Let's find the pressure at which the density of Sc2AlGaN4 (R3m) hits 5.01 g/cm³, within 0.01 g/cm³. We use VASP with PBE for each run. The list of possible settings is short: 0, 3, 6 and 9 GPa. Nothing outside that list can be run.

At 0 GPa, our first calculation comes out at 4.87 g/cm³. Here the physics tells us where to go: pressure raises the density. Our value is too low, so we step to 3 GPa and get 4.94 g/cm³.

Putting a straight line through the last two results puts the target at roughly 6.0 GPa. The closest setting is 6 GPa, and there we get 5.01 g/cm³. This is close enough to 5.01 g/cm³, and we can stop after three runs.